# Search over pressure for a target lattice parameter a in SnPb4Se2S3 (I4/mmm)

The question here is at which pressure the lattice parameter a of SnPb4Se2S3 (I4/mmm) reaches 4.2216 Å, within 0.0040 Å. We answer it with calculations using r2SCAN in VASP. Keep in mind that runs exist for 0, 1, 2 and 4 GPa only.

The first run, at 0 GPa, gives 4.2687 Å. The value so far is too high. Since pressure usually shortens the lattice parameters, the next run moves to 1 GPa, which gives 4.2439 Å.

A straight line through the last two runs reaches the target at about 1.9 GPa. The nearest setting available is 2 GPa, which gives 4.2208 Å. The result lies within the tolerance, and no further runs are needed.